Target: an effective hole mass of 0.22 mₑ for AlGa2In3N6 (P31m), give or take 0.01 mₑ. The setting to find is the strain along [0001] under uniaxial stress. Calculations are done with PBEsol in the unnamed plane-wave code. The available settings are -3, -1.5, 0, +1.5 and +3 %. There are no runs at any other setting.

We start at 0 %. That gives 0.25 mₑ.

Too high, and one run alone gives no direction. At -1.5 % the result is 0.28 mₑ.

A linear estimate from the last two runs gives about +1.5 %. The closest available setting is +1.5 %, and it gives 0.22 mₑ.

That meets the target of 0.22 mₑ within the tolerance, which ends the search.